A target minimum direct gap among crystals of space group R3m that contain arsenic

Which of 13 crystals of space group R3m that contain arsenic has a minimum direct gap of 1.422 eV, within 0.060 eV? The minimum direct gap is calculated for one candidate at a time with PBE+D4 in CP2K. Before choosing, we collect what is already known. Earlier calculations provide the mean nearest-neighbour distance for each candidate:

| candidate | mean nearest-neighbour distance (Å) |
|---|---|
| Al2AsP | 2.3863 |
| B4SbAsP2 | 1.9967 |
| B2SbAs | 2.1174 |
| As2Te2Se | 2.7839 |
| Al4SbAsP2 | 2.4147 |
| AlInAs2 | 2.5125 |
| Ga2AsP | 2.3854 |
| AlGaSbAs | 2.5153 |
| Al3Ga4As6P | 2.4347 |
| GaBAs2 | 2.1789 |
| AlGa2InAs4 | 2.4800 |
| AlGa4As3P2 | 2.3952 |
| As2Te2S | 2.7310 |

For crystals of space group R3m that contain arsenic, earlier results give a useful rule: when the mean nearest-neighbour distance is larger, the minimum direct gap is mostly smaller. The choice below follows this rule. We start with Al4SbAsP2, which gives 0.667 eV. Too low. Following the rule of thumb, we pick GaBAs2, with a smaller mean nearest-neighbour distance of 2.1789 Å. The result is 0.269 eV. For GaBAs2, the value went the wrong way, contrary to the rule of thumb. This shows that the mean nearest-neighbour distance is not the only factor. We continue. To raise the result, we choose a smaller mean nearest-neighbour distance. The candidate B4SbAsP2 (1.9967 Å) gives 1.805 eV. Linear estimate: a mean nearest-neighbour distance of about 2.0421 Å. Nearest candidate left: B2SbAs, with 2.1174 Å. Result: 1.460 eV. This result is within the tolerance, so this is the crystal being sought.